### Finding the strain along the line at right angles to a shortest lattice vector under uniaxial stress that gives SnO (single layer) a target minimum direct gap

We look for the strain along the line at right angles to a shortest lattice vector under uniaxial stress that brings the minimum direct gap of SnO (single layer) to 2.712 eV, allowing a deviation of 0.004 eV. Each run uses WC in GPAW 26.7.0. We are restricted to runs at 0, +1, +2 and +4 %.

The first run, at 0 %, gives 2.760 eV.

Next comes +1 %, which gives 2.735 eV. It is chosen because the first run, made at the extreme setting, gave a value that was too high, so only settings on the opposite side are left to try.

From a straight line through the two latest points, the target should be near +1.9 %. At +2 %, the nearest possible setting, we get 2.714 eV.

That result is close enough to 2.712 eV, and the search stops after three runs.